# Choosing the strain along [100] under uniaxial stress that gives AlB5P6 (Cm) a wanted mean nearest-neighbour distance

Here the task is to find which strain along [100] under uniaxial stress gives AlB5P6 (Cm) a mean nearest-neighbour distance of 1.9986 Å, within 0.0006 Å, and PET-OMat-S calculations in UPET 0.3.1 do the work. Now, runs can be done at -1.6, -0.8, 0, +0.8 and +1.6 %, but not at any other setting.

Beginning at +1.6 %, the result is 2.0069 Å.

The value so far is too high, and since stretching a crystal usually moves its atoms apart, the next setting to try is +0.8 %, which gives 2.0042 Å.

Following a straight line through the last two results lands us near −0.86 %. Running at the closest setting, −0.8 %, we get 1.9982 Å.

This lands close enough to 1.9986 Å, so we are done after three runs.